The biaxial strain in the (001) plane is sought at which the strain normal to the plane of NbH (I4/mmm) comes to -0.6 %, to within 0.1 %. Runs use r2SCAN with VASP. The entries for this crystal cover -1.5, -0.75, +0.75 and +1.5 % and no other settings.

First run: +1.5 %, giving -1.1 %. The current result is too low, and a crystal that is stretched in a plane usually gets thinner across it. The search therefore moves to +0.75 %. This gives -0.6 %. This value is close enough to -0.6 %, so no further runs are needed. Total: two runs.